Share of Al replaced by Ga needed to reach a target band gap in Al2AsP (Pmc2_1)

At which share of Al replaced by Ga does the band gap of Al2AsP (Pmc2_1) reach 0.992 eV, within 0.010 eV? This is answered here by calculations with PBEsol in VASP 6.6.1. Calculations are available only at the following settings: 0, 25, 50, 75 and 100 %.

A first calculation at 50 % yields 1.014 eV.
Too high so far. A second point is needed to see the direction, and the run at 25 % gives 1.397 eV.
The direction was wrong. A run on the opposite side, at 75 %, gives 0.985 eV.
This is close enough to 0.992 eV to stop, after three runs in total.
An interpolation between the runs puts the exact value of 0.992 eV at about 69.0 %.